### Which of the crystals of space group P-3m1 has the wanted Young's modulus

Which of these 10 crystals of space group P-3m1 has a Young's modulus of 512.02 GPa, within 10.00 GPa? To find out, we calculate the Young's modulus candidate by candidate, with PET-OMat-S in UPET.

The following table gives the volume per atom for each candidate, as obtained in earlier calculations.

```
candidate   volume per atom (Å³)
Mn2Pd                     14.551
TaMo3N4                   10.292
CoNi3Si2                  10.835
BaSrIn4Sb4                36.041
Nb4Cr2C3                  12.909
Zr8Al4CN3                 16.779
Ta2NbCo9                  12.038
PdRu4                     14.059
NaLi2LaBi2                26.287
NiCuTe2                   19.592
```

To choose among the candidates, we use a trend seen in earlier results for crystals of space group P-3m1: those with a larger volume per atom mostly show a lower Young's modulus.

Our starting candidate is CoNi3Si2. Its Young's modulus turns out to be 173.19 GPa.

That lies below the target, so we look for a smaller volume per atom. The choice is TaMo3N4, whose volume per atom is 10.292 Å³, and the result is 513.85 GPa.

Since this falls within the tolerance, this crystal is the answer, found after two runs.